Target: a density of 2.41 g/cm³ (within 0.03 g/cm³) for KS (P-62m). The share of S replaced by O is varied and each setting is calculated with SevenNet-l3i5 in SevenNet. The entries for this crystal cover 0, 33.3, 66.7, 83.3 and 100 % and no other settings.

The search begins at 33.3 % with a result of 2.02 g/cm³. This is too low, and one run does not show which way to go, so a second run is made at 83.3 %. It gives 2.31 g/cm³. Since the last step fell short in the right direction, the search moves on to 100 %. The result is 2.42 g/cm³. With this run the target of 2.41 g/cm³ is reached within the tolerance, after three runs in all. Exactly 2.41 g/cm³ would lie at about 98.5 %, interpolated between the runs.